The task is to find the biaxial strain in the (0001) plane that gives Ge2Sb2Te5 (P-3m1) a volume per atom of 31.224 Å³. The result may differ from the target by 0.060 Å³. Each run uses rVV10 in the unnamed plane-wave code. The available settings are limited to -1.2, 0, +1.2 and +2.4 %.

A first calculation at +1.2 % yields 31.989 Å³. The last value was too high. It is known that stretching a crystal usually gives it more volume. We therefore try 0 %. With this setting the result is 31.607 Å³.

Drawing a straight line through the last two results gives about -1.2 % for the target. The nearest setting available is -1.2 %. It yields 31.221 Å³. This value is close enough to 31.224 Å³. The search ends after three runs.